**Ga3As2P (P3m1): volume per atom as a function of share of Ga replaced by Al**

This entry seeks the share of Ga replaced by Al at which Ga3As2P (P3m1) has a volume per atom of 22.079 Å³. A deviation of 0.009 Å³ is accepted. The runs use PET-MAD-S 1.6 in UPET 0.3.1. Runs are available only at the following settings: 0, 33.3, 66.7, 77.8 and 100 %.

The first run, at 66.7 %, gives 22.052 Å³. The result is too low. A second point is needed to find the direction. At 0 % the value is 21.925 Å³. By a linear estimate, the target lies near 81 %. The next run uses 77.8 %, which is nearest. It gives 22.061 Å³. More of the same change is needed. At 100 % the value is 22.104 Å³. Between 77.8 % and 100 % there is no further setting. Their results enclose the target of 22.079 Å³. Each misses the tolerance. The best available result is 22.061 Å³, from 77.8 %. Interpolating linearly gives about 87 % for the target.

The runs are summarized below. The rows follow the sequence of calculations.

```json
[
  {"share replaced (%)": 66.7, "volume per atom (Å³)": 22.052},
  {"share replaced (%)": 0, "volume per atom (Å³)": 21.925},
  {"share replaced (%)": 77.8, "volume per atom (Å³)": 22.061},
  {"share replaced (%)": 100, "volume per atom (Å³)": 22.104}
]
```